Among 12 crystals that contain indium, a crystal with an effective hole mass of 0.65 mₑ within 0.06 mₑ is sought. The effective hole mass is obtained for one candidate after another from r2SCAN calculations in the unnamed plane-wave code.

Earlier calculations provide the band gap for each candidate. These values are given in the following table.

```
candidate           band gap (eV)
AlIn2As2P (Cm)              1.130
AlGaIn2S6 (Cm)              1.756
ScInSiGeO7 (P1)             4.027
AlGa3InAs5 (R3m)            0.527
Sr2YInTe5 (Cmc2_1)          1.268
MgGaInO4 (Imma)             2.927
AlIn4As2P3 (R3m)            0.832
AlGa2InO6 (R3)              3.435
Sc4AlGaIn4N10 (Pm)          2.176
AlGaInAs3 (Cc)              1.124
MnGaInTe4 (I-4)             0.928
AlGaInBP4 (Pm)              0.913
```

The selection relies on a trend seen in earlier results for crystals that contain indium: those with a larger band gap mostly have a larger effective hole mass.

The initial candidate is AlGaIn2S6, which gives 1.18 mₑ. Since the result exceeds the target, the next candidate should have a smaller band gap. This is AlIn4As2P3 (0.832 eV), which gives 0.16 mₑ. Drawing a straight line through the two most recent results gives a band gap of roughly 1.276 eV. Among those left, Sr2YInTe5 (1.268 eV) is nearest and yields 0.47 mₑ. Outcome: the target of 0.65 mₑ was not reached. Taken together with the guiding rule, the results so far place the wanted band gap between 1.268 eV and 1.756 eV. No candidate not yet tried has a value in that interval, and the search has accordingly been stopped. The closest value obtained was 0.47 mₑ, for Sr2YInTe5.